Adjusting the biaxial strain in the (0001) plane to obtain a chosen band gap for CdCO3 (R-3c)

This study searches for the biaxial strain in the (0001) plane that brings the band gap of CdCO3 (R-3c) to 2.76 eV, to within 0.02 eV, using MS2 calculations in GPAW. All crystals were first relaxed with PBEsol, and the calculations were then performed on the relaxed structures. Only the settings 0, +1.5, +3 and +4.5 % were available for the runs.

The search begins at 0 %, with a result of 3.15 eV.
The opening run sat at one end of the available settings, and the value it produced was too high. The remaining candidates all lie on one side, so +1.5 % comes next. Its result is 3.05 eV.
According to a straight line through the previous two runs, the target lies at about +5.8 %. At +4.5 %, the setting closest to this, the calculation gives 2.75 eV.
The value is close enough to the target, and the search ends after three runs.

Each run mentioned above appears in the table that follows, in the order in which it was performed.

```
strain (%)  band gap (eV)
0                    3.15
1.5                  3.05
4.5                  2.75
```